**Target mean nearest-neighbour distance of Cu5W (P6_322): scan in shear strain between [1-100] and [11-20]**

Calculations with the chgnet package at the CHGNet 0.3.0 level are used to find the shear strain between [1-100] and [11-20] at which Cu5W (P6_322) has a mean nearest-neighbour distance of 2.544 Å ± 0.003 Å. No runs are provided outside the set 0, +1.8, +3.6 and +5.4 %.

A first calculation at 0 % gives 2.597 Å. +1.8 % is run second. The first run used an extreme setting and gave too high a value, which leaves only settings on one side. The value for +1.8 % is 2.580 Å.

A straight line through the last two runs reaches the target at about +5.6 %. The nearest available setting is +5.4 %, which gives 2.542 Å. With 2.542 Å at +5.4 %, the target of 2.544 Å is met after three runs.